We searched 8 crystals of space group P4/mmm that contain copper for an elastic constant C44 of 111.9 GPa within 4.0 GPa, running MACE-MPA-0 in MACE 0.3.16 on one candidate at a time.

The volume per atom of each candidate was known from earlier calculations:

```
candidate,volume per atom (Å³)
TiCu9Pt2,13.02
Ti2CuRh,14.70
CaCuSe2,23.42
Fe2NiCu,11.70
La2CuSi,24.94
CoNi6Cu,11.07
TiCu,14.43
SrCaCu2O4,12.84
```

For crystals of space group P4/mmm that contain copper, a larger volume per atom had mostly come with a lower elastic constant C44 in earlier results, so the search followed that trend.

First, TiCu9Pt2 was calculated and gave 87.0 GPa.

This was too low, so the next candidate had a smaller volume per atom: CoNi6Cu, at 11.07 Å³. It gave 129.8 GPa.

Following a straight line through the last two points to a volume per atom of about 11.89 Å³, we chose Fe2NiCu (11.70 Å³). The result was 109.5 GPa.

This was the crystal being looked for, and the search ended there.